**Screening crystals that contain cobalt for a target effective electron mass**

This section follows a search through 13 crystals that contain cobalt for an effective electron mass of 0.491 mₑ, with a tolerance of 0.070 mₑ, where each candidate was calculated in turn with PBE in Quantum ESPRESSO.

For each candidate, the band gap is already known from previous calculations and is shown below.

```
candidate	structure	band gap (eV)
TiCoAs	half-Heusler	1.32
Zr2Co2BiSb	R3m	0.98
Li2NbCo3O8	R-3m	0.91
Zr2Co2SbAs	R3m	1.07
AlCo4CuSe8	F-43m	0.30
V4Co4Si3Sn	P-43m	0.51
Zr4Co4BiSb3	P-43m	1.02
Zr4Co4Bi3Sb	P-43m	0.99
ZrCoBi	half-Heusler	1.00
Zr2Co2SbP	R3m	1.05
VCoSi	half-Heusler	0.56
ZrCoSb	half-Heusler	1.07
CoCuSeO	R3m	0.47
```

Among crystals that contain cobalt, a larger band gap has mostly gone along with a larger effective electron mass in earlier results, which served as a guide in this search. For Zr2Co2BiSb, the first candidate, the calculated effective electron mass is 1.721 mₑ. Since the result lies above the target, the next candidate has a smaller band gap. It is V4Co4Si3Sn, at 0.51 eV, and it gives 0.439 mₑ. This is the crystal the search was looking for, so no further candidates were examined.